**Locating the share of Se replaced by P at which LuTlSe2 (R-3m) reaches a target lattice parameter a**

Using PET-OMat-S in UPET, we look for the share of Se replaced by P at which the lattice parameter a of LuTlSe2 (R-3m) equals 4.1028 Å to within 0.0010 Å. We can run the calculation at 0, 7.14, 12.5 and 25 %, and at no other setting.

Our starting point is 7.14 %, which gives 4.1050 Å. The result lies above the target, but a single run says nothing about the direction. A second run at 0 % gives 4.1125 Å. We reverse direction and run at 12.5 %, which gives 4.1021 Å. This is within the tolerance, so the search ends here.